Searching crystals of space group F-43m for a crystal with a given minimum optical phonon frequency

Our aim is a crystal with a minimum optical phonon frequency of 179.6 cm⁻¹, within 4.0 cm⁻¹, among 15 crystals of space group F-43m. We calculate candidates one after the other with r2SCAN in the unnamed plane-wave code.

For each candidate, the bulk modulus is already known from earlier calculations:

| candidate | bulk modulus (GPa) |
|---|---|
| LiInCo4Se8 | 78.15 |
| AlNiCu2 | 168.40 |
| TaNbRuW | 257.24 |
| TiAlIrW | 223.82 |
| TiNbRhMo | 215.87 |
| TaVRuW | 269.22 |
| TaWMo2 | 267.48 |
| NbMnAlCo | 216.78 |
| TiAlWMo | 203.61 |
| GaAgPtRu | 198.52 |
| LiScCo4Se8 | 78.11 |
| TiAgPtRu | 205.45 |
| NbNiWMo | 241.06 |
| TiTaRuW | 243.40 |
| Li2CdPt | 73.07 |

Earlier results for crystals of space group F-43m show that those with a higher bulk modulus mostly have a higher minimum optical phonon frequency, and this guides the choice.

1. The first candidate is Li2CdPt, and its minimum optical phonon frequency comes out at 128.8 cm⁻¹.
2. The result is too low, so we move to a crystal with a higher bulk modulus: AlNiCu2, with 168.40 GPa. It gives 177.5 cm⁻¹.

The search ends with AlNiCu2, which gives 177.5 cm⁻¹ and meets the target.